Among 12 crystals of space group P4/mmm that contain gold, we look for one with an elastic constant C12 of 61 GPa, within 5 GPa, calculating each candidate separately with PBE in VASP 6.6.1. Below, the formation energy of each candidate is given as found in earlier calculations.

```
candidate  formation energy (eV/atom)
La2ZnAu                       -0.5577
AgAu                          -0.0595
InAu                          -0.1196
NiAu2Pd                        0.0048
KNaAu2                        -0.2561
AgAuO                          0.2136
In3Au                         -0.0729
CsKAu2                        -0.3023
CsRbAu2                       -0.3028
LaAu3                         -0.5144
CsNaAu2                       -0.2510
CuAu                          -0.0583
```

Within crystals of space group P4/mmm that contain gold, those with a higher formation energy have mostly shown a higher elastic constant C12 in earlier results, and this guides the search.

First in line is CsNaAu2, with a calculated value of 12 GPa.

To bring the value up, the search moves to a higher formation energy. With 0.0048 eV/atom, NiAu2Pd is chosen, and it gives 144 GPa.

A linear estimate from the last two results places the target near a formation energy of -0.1560 eV/atom. The closest remaining candidate is InAu (-0.1196 eV/atom), which yields 63 GPa.

This crystal is the one that was looked for, and the search ends here.